### Searching crystals of space group P312 for a target band gap

Target: a band gap of 3.16 eV, within 0.20 eV, from a pool of 8 crystals of space group P312. Each run covers one candidate, using LAK in VASP. Prior to these calculations, each structure was relaxed using r2SCAN.

The table below lists the mean atomic mass of each candidate, which is already known.

```
candidate,mean atomic mass (u)
SrHf2Si6PbO18,39.58
SiGeO4,27.45
NbAl10W,45.55
TiGeO4,30.75
GeSnO4,42.56
HfGeO4,52.52
TaAl10W,52.88
CaTiMoO6,31.10
```

For crystals of space group P312, earlier results mostly pair a higher mean atomic mass with a smaller band gap. Candidates are picked with this in mind.

A first run on NbAl10W yields 0.00 eV. The value lies below the target. Next is TiGeO4, whose mean atomic mass of 30.75 u is lower, and it gives 4.64 eV. With the result too high, we turn to SrHf2Si6PbO18, which has a higher mean atomic mass (39.58 u). Result: 4.56 eV. Above target, so we choose a higher mean atomic mass. GeSnO4 (42.56 u) gives 3.17 eV. That matches the target of 3.16 eV, and the search among crystals stops here.